The aim here is to find the biaxial strain in the (100) plane at which the volume per atom of Ni2PtIrSi4 (Pm) reaches 13.83 Å³, to within 0.03 Å³. This was done with calculations using PBE in VASP. Because the available runs cover just -2, -1, 0, +1 and +2 %, the question can only be answered to the resolution of these settings.

A first run was made at -2 %, and the result is 13.41 Å³. It is known that stretching a crystal usually gives it more volume. As the result up to this point was too low, this pointed towards 0 %, which gave 13.69 Å³. A straight line through the last two runs reaches the target at about +1.0 %. The nearest available setting is +1 %, which gives 13.85 Å³. This is close enough to 13.83 Å³ to meet the tolerance, and so the search ended.